# Search among crystals of space group P-6m2 that contain gallium for a wanted density of states near the Fermi level

Of 9 crystals of space group P-6m2 that contain gallium, which reaches a density of states near the Fermi level of 0.400 states/eV per atom (tolerance 0.010 states/eV per atom)? Each candidate is calculated in turn with PBEsol in FLEUR MaX-R8.1.

The table gives the known mean atomic mass of each candidate.

| candidate | mean atomic mass (u) |
|---|---|
| GaPd4Ge | 94.67 |
| LaGaNi4 | 73.90 |
| Ga5Cd | 76.84 |
| Ga5Hg | 91.53 |
| GaCuO2 | 41.32 |
| MgGa5 | 62.15 |
| CaGa5 | 64.78 |
| TiGa2Ag | 73.80 |
| Ti6GaAs | 53.98 |

Guide for the search: in crystals of space group P-6m2 that contain gallium, earlier results pair a higher mean atomic mass mostly with a lower density of states near the Fermi level.

For GaCuO2, calculated first, the result is 0.609 states/eV per atom. Since the value is above the target, MgGa5 follows, with its higher mean atomic mass of 62.15 u. It gives 0.403 states/eV per atom. The target was 0.400 states/eV per atom, and this crystal meets it. Search stopped after two runs.